This section describes a search for the biaxial strain in the (001) plane that brings the volume per atom of SrTi2PbO6 (P4/mmm) to 12.27 Å³, with a tolerance of 0.02 Å³. All runs use PET-MAD-S 1.6 in UPET 0.3.1. No setting other than 0, +0.75, +1.5 and +2.25 % can be used in a run.

The initial setting is 0 %, for which the calculation gives 12.02 Å³.
The next setting is +1.5 %, since the value so far is too low and stretching a crystal usually gives it more volume. The run with +1.5 % returns 12.26 Å³.
This result is accepted as within the tolerance, and the search is concluded.